Which of 11 crystals of space group Cmmm has a density of 5.882 g/cm³, within 0.300 g/cm³? The density is calculated with MACE-MPA-0 in MACE, one candidate at a time.

The mean atomic mass of each candidate is already known. The table lists it.

```
candidate    mean atomic mass (u)
Al2CdBi2                   116.87
LaCoNi4                     72.10
K3TaNb2O9                   41.87
ScGa2InN4                   44.41
TaSO                        76.34
SrCa2Ni3O6                  36.65
HfCr3N4                     48.81
TaCr                       116.47
Ta5NbC6                     89.14
TiCo2Mo                     65.42
Mn3Co2NiSi6                 42.49
```

The choice follows a trend seen in earlier results for crystals of space group Cmmm. Those with a higher mean atomic mass mostly have a higher density. For ScGa2InN4, the first candidate, the density is 6.575 g/cm³. Since the result is too high, K3TaNb2O9 comes next. Its mean atomic mass of 41.87 u is lower. The calculation gives 5.242 g/cm³. Too low. The next candidate should have a higher mean atomic mass. Mn3Co2NiSi6, at 42.49 u, gives 5.338 g/cm³. No crystal was found. The window for the mean atomic mass was 42.49 u to 44.41 u. This window follows from the data and from the rule behind the search. None of the untried candidates falls inside it. The closest result was 5.338 g/cm³, for Mn3Co2NiSi6.